What share of B replaced by Al brings BN (single layer) to the wanted mean nearest-neighbour distance

Problem: find the share of B replaced by Al for which the mean nearest-neighbour distance of BN (single layer) is 1.733 Å, within 0.040 Å. Method: calculations with PBEsol, carried out in GPAW. Runs are possible at 0, 25, 50, 75 and 100 % and at no other setting.

A first run is made at 75 %, and it gives 1.621 Å. The value is below the target. With only one run, the direction is not yet known, so we try 25 % as well and obtain 1.497 Å. The value moved away from the target. We therefore turn around and calculate at 100 %, which gives 1.803 Å. No setting meets the target. The target of 1.733 Å falls between the results for 75 % and 100 %, two neighbouring settings, yet both miss it by more than the tolerance. The nearest result comes from 100 %, at 1.803 Å, and a straight line between the two gives roughly 90 %.